This search covers 13 crystals of space group Fd-3m. The target is a maximum zone-centre phonon frequency without LO shift of 226 cm⁻¹, within 20 cm⁻¹, calculated with MACE-MPA-0 in MACE for one candidate at a time. Values of volume per atom from prior calculations are available for all candidates:

<table>
<tr><th>candidate</th><th>volume per atom (Å³)</th></tr>
<tr><td>Co3Te4</td><td>21.07</td></tr>
<tr><td>Sn2Sb2O7</td><td>13.59</td></tr>
<tr><td>RbOs2S6</td><td>23.52</td></tr>
<tr><td>AlAg</td><td>17.21</td></tr>
<tr><td>LiIn</td><td>20.32</td></tr>
<tr><td>LiAl</td><td>15.95</td></tr>
<tr><td>LiGa</td><td>15.18</td></tr>
<tr><td>Si3Sb4</td><td>26.71</td></tr>
<tr><td>Sn2As2O7</td><td>12.64</td></tr>
<tr><td>MgNiO2</td><td>9.67</td></tr>
<tr><td>Ta2Zn2O7</td><td>12.54</td></tr>
<tr><td>CdNiO2</td><td>11.44</td></tr>
<tr><td>In3Te4</td><td>34.81</td></tr>
</table>

For crystals of space group Fd-3m, previous results indicate that the maximum zone-centre phonon frequency without LO shift is mostly lower where the volume per atom is larger. Candidates are chosen accordingly. The calculation for MgNiO2, the first candidate, gives a maximum zone-centre phonon frequency without LO shift of 516 cm⁻¹. As the value is above the target, AlAg is tried next, having a larger volume per atom (17.21 Å³). It yields 217 cm⁻¹. This crystal is the one sought, and the search ends here.